### Finding the biaxial strain in the (0001) plane that gives TiSiC2 (P3m1) the wanted mean nearest-neighbour distance

At which biaxial strain in the (0001) plane does the mean nearest-neighbour distance of TiSiC2 (P3m1) come to 1.8977 Å, within 0.0007 Å? Calculations with LDA in GPAW 26.7.0 answer this. Runs are possible at -2, -1, 0, +1 and +2 % and at no other setting.

We start at 0 %, which gives 1.9011 Å. So far the result is too high. It is known that stretching a crystal usually moves its atoms apart, and this points to -1 % as the next setting. That run gives 1.8980 Å. With this result inside the tolerance, the search for 1.8977 Å is complete after two runs.